**Pressure needed for VInSnC (P3m1) to reach a target lattice parameter c**

For VInSnC (P3m1), the pressure was sought at which the lattice parameter c equalled 7.594 Å to within 0.003 Å. All runs used PBE in GPAW. The calculations could be set up at 0, 0.5, 1, 1.5 and 2 GPa and at no other settings.

At 0 GPa, the initial run yielded 7.561 Å. The initial setting was at one end of the range, and the result was too low. All remaining candidates lay on one side of it. The next run used 1 GPa and gave 7.601 Å.

The runs at 0 GPa and 1 GPa fell on either side of the target. The intermediate setting 0.5 GPa gave 7.584 Å. Between the neighbouring settings 0.5 GPa and 1 GPa the result crossed 7.594 Å, but no available setting came within the tolerance. The best result was 7.601 Å, from 1 GPa. A linear estimate placed the crossing near 0.79 GPa.